**Selecting among crystals of the Cu3Au type by bulk modulus**

The aim is to find, among 13 crystals of the Cu3Au type, one whose bulk modulus equals 320.3 GPa within 10.0 GPa. Candidates are calculated one at a time with r2SCAN+rVV10, using VASP.

The mean nearest-neighbour distance of each candidate is known from earlier calculations and is listed below.

```
candidate  mean nearest-neighbour distance (Å)
Ag3Hg                                    2.943
TiNi3                                    2.521
ZrCd3                                    3.089
InPt3                                    2.834
NbIr3                                    2.762
HgPd3                                    2.830
Al3Ir                                    2.714
HfAg3                                    2.957
TaRu3                                    2.736
ScIn3                                    3.166
Ru3Mo                                    2.704
HfRh3                                    2.761
Ru3W                                     2.709
```

The choice of candidates follows a trend from earlier results for crystals of the Cu3Au type: a larger mean nearest-neighbour distance mostly comes with a lower bulk modulus. We start with HfRh3, which gives 249.2 GPa. This is below the target, so a crystal with a smaller mean nearest-neighbour distance is next: Ru3Mo, with 2.704 Å. It gives 326.7 GPa. This crystal is therefore the one sought, found after two runs.